### Target maximum atomic spin moment in films with (010) faces: a candidate search

Which of 16 films with (010) faces has a maximum atomic spin moment of 0.665 μB, within 0.100 μB? This was determined by calculating the maximum atomic spin moment of one candidate at a time in the unnamed code with PBE.

Earlier calculations provide mean nearest-neighbour distance for all candidates, as summarised below.

```
candidate          crystal structure                    film  mean nearest-neighbour distance (Å)
Li2CrO3(010)                      Cc                  12.7 Å                               1.8577
La2NiSnO6(010)                P2_1/c                  11.6 Å                               2.1177
Fe6CoCu(010)                       –  8 Å, Cu at the surface                               2.4345
NaLaNi2O4(010)                  Amm2                   3.6 Å                               1.9702
Fe3CoNiPd(010)                  Amm2                   7.4 Å                               2.4819
MnZnPd4(010)                  P2_1/m                   4.1 Å                               2.5768
Co9Cu(010)                      Amm2                   6.3 Å                               2.4155
Co5NiRu(010)                      Cm                   6.3 Å                               2.4049
FeCoB2(010)                   P2_1/m                   6.0 Å                               1.9243
Fe2CoNi(010)                      Cm                   7.5 Å                               2.4025
Zr2Ti2VN5(010)                  Immm                   8.8 Å                               2.1122
CrSb2(010)                      Pnnm                  13.8 Å                               2.7305
Li2VO3(010)                       Cc                   4.2 Å                               1.7903
VNi2Pd2Si2Ge(010)                  –  12 Å, V at the surface                               2.3894
Fe6CoPd(010)                       –  8 Å, Pd at the surface                               2.4294
CoNi2Pd(010)                    C2/m                   7.8 Å                               2.4353
```

For films with (010) faces, earlier results show that a larger mean nearest-neighbour distance mostly goes with a larger maximum atomic spin moment. This was used to guide the choice. The search begins with Co9Cu(010). Its maximum atomic spin moment comes out as 1.944 μB. To bring the result down, Zr2Ti2VN5(010) was tried, having a smaller mean nearest-neighbour distance of 2.1122 Å. It gives 1.224 μB. A linear estimate from the last two results places the target near a mean nearest-neighbour distance of 1.8767 Å. The closest remaining candidate is Li2CrO3(010), at 1.8577 Å, which gives 2.047 μB. The rule of thumb fails for Li2CrO3(010), whose result is further from the target. This shows that mean nearest-neighbour distance is not the whole story, and the search continues. As the result is above the target, Li2VO3(010) was chosen next for its smaller mean nearest-neighbour distance (1.7903 Å). This gives 0.667 μB. This is therefore the crystal that was being looked for, with the target of 0.665 μB met within tolerance.